**Finding the strain along [001] under uniaxial stress that gives YSc2Ga2N5 (Imm2) a set uniaxial stress**

We calculate the uniaxial stress of YSc2Ga2N5 (Imm2) with PET-OMAD-S+D3(BJ) in UPET at several values of the strain along [001] under uniaxial stress until it equals -5.826 GPa within 0.500 GPa. Runs are possible only at -1.6, -0.8, +0.8 and +1.6 %.

First, at -0.8 %, the result is -2.787 GPa.

More stretching needs more tensile stress. With the value too high, the search moves to -1.6 %, which gives -5.753 GPa. This lies within the tolerance. Done after two runs.